Consider Bi3SbTe6 (single layer). Calculations with LDA in CP2K 2026.2 are used to find the share of Te replaced by Se at which its formation energy equals -0.20 eV/atom, to within 0.01 eV/atom. In this exercise the calculations can be carried out only at the settings 0, 33.3, 50, 83.3 and 100 %, so the answer must be chosen from among these values.

The first run, at 0 %, gives -0.12 eV/atom. The value from the first run, made at an extreme setting, is too high. Because no setting lies further out on that side, the search must turn toward the others, and the next run, with 33.3 %, gives -0.15 eV/atom. A straight line through the last two runs reaches the target at about 89 %. The nearest available setting is 83.3 %, and it gives -0.20 eV/atom. The run at 83.3 % gives -0.20 eV/atom, which is close enough to -0.20 eV/atom, so the search ends after three runs.